Goal: a density of states near the Fermi level of 1.065 states/eV per atom ± 0.030 states/eV per atom among 12 crystals that contain molybdenum. Candidates are calculated one by one (r2SCAN, the unnamed code). Known volumes per atom of the candidates, from earlier calculations:

| candidate | structure | volume per atom (Å³) |
|---|---|---|
| Ti2NbMoN2 | Imm2 | 12.75 |
| V3MoN4 | P-6m2 | 8.89 |
| NbMoN2 | P-3m1 | 10.38 |
| TaMoN2 | P6_3/mmc | 10.40 |
| CuPt2Mo2 | I4mm | 14.48 |
| ZrTiIrMo | F-43m | 16.48 |
| Nb2PtIrMo4 | Pm | 16.00 |
| ZrNbMo2N4 | P2/m | 10.71 |
| ZrNbMo2 | P2/m | 17.55 |
| TiTaMo2 | P2/m | 16.29 |
| NbMoSiC | P-6m2 | 13.33 |
| HfTi2MoSi4 | Pmmm | 15.12 |

Earlier results for crystals that contain molybdenum show that those with a larger volume per atom mostly have a higher density of states near the Fermi level. This guides the choice.

V3MoN4 comes first and yields 0.310 states/eV per atom. The result is too low. Nb2PtIrMo4, with the larger volume per atom of 16.00 Å³, follows and gives 1.016 states/eV per atom. By a straight line through the last two results, the target lies at a volume per atom of about 16.49 Å³, so ZrTiIrMo (16.48 Å³) is next: 0.802 states/eV per atom. The rule of thumb fails for ZrTiIrMo: its result is further from the target. Volume per atom does not settle it, so the search continues. Since the value falls short of the target, ZrNbMo2 is chosen next for its larger volume per atom of 17.55 Å³. Result: 1.054 states/eV per atom. This crystal is therefore the answer, found after four runs.